We search 9 crystals of space group P4/mmm that contain oxygen for a degree of spin polarisation near the Fermi level of 11.27 % within 2.00 %, running vdW-DF-cx in SIESTA for one candidate after another. Before these calculations, all structures had been relaxed with PBE. The table below lists the known mean atomic mass for every candidate.

\begin{tabular}{lr}
\hline
candidate & mean atomic mass (u) \\
\hline
K2IrMoO6 & 46.24 \\
La2VCrO6 & 47.68 \\
Ba2TaFeO6 & 60.74 \\
La2VMnO6 & 47.97 \\
La2VFeO6 & 48.06 \\
La2FeCoO6 & 48.86 \\
La2VRuO6 & 52.58 \\
La2MnFeO6 & 48.46 \\
La2CrFeO6 & 48.17 \\
\hline
\end{tabular}

For crystals of space group P4/mmm that contain oxygen, earlier results link a higher mean atomic mass to a higher degree of spin polarisation near the Fermi level in most cases. This trend guides which candidate is tried next.

For La2MnFeO6, the first candidate, the calculated degree of spin polarisation near the Fermi level is 43.04 %. Since the value is too high, we choose La2VCrO6, whose mean atomic mass is lower at 47.68 u. The result is 41.47 %. That is too high, so a crystal with a lower mean atomic mass comes next: K2IrMoO6, with a mean atomic mass of 46.24 u. It gives 9.88 %. It is the crystal that was looked for, found after three runs.